**The bulk modulus across crystals that contain gallium: finding a match**

The task is to find, among 10 crystals that contain gallium, a crystal whose bulk modulus is 69.65 GPa to within 3.00 GPa. Each candidate is calculated in turn with PET-OMAD-S, using UPET. The table below lists the volume per atom of every candidate, taken from earlier calculations.

```
candidate           volume per atom (Å³)
Ga4Sb2AsP (R3m)                   24.824
AlGa2In3As3P3 (Cm)                24.074
AlGaBiAs (P3m1)                   27.050
GaBP2 (P-4m2)                     15.414
Ga4InN5 (R3m)                     12.177
Ga2AsP (Pmn2_1)                   21.341
Al2Ga3As3P2 (Cm)                  21.746
BaGaCuP2 (I-4m2)                  19.772
Al2Ga2InSb5 (R3m)                 29.939
Al2Ga2Se5S (Cm)                   21.543
```

The choice of candidates is guided by earlier results for crystals that contain gallium, in which a larger volume per atom mostly comes with a lower bulk modulus.

Our first choice is Ga4InN5. Its bulk modulus is 165.33 GPa. Since we are above the target, the next candidate should have a larger volume per atom. We choose Ga4Sb2AsP, whose volume per atom is 24.824 Å³, and get 57.13 GPa. A straight line through the last two results puts the target at a volume per atom of about 23.361 Å³. Nearest remaining: AlGa2In3As3P3 (24.074 Å³), which gives 64.07 GPa. The result lies below the target. Following the rule of thumb, we pick a crystal whose volume per atom is smaller, namely Al2Ga3As3P2 (21.746 Å³), and obtain 71.35 GPa. The search among the crystals is complete, since this one meets the target of 69.65 GPa.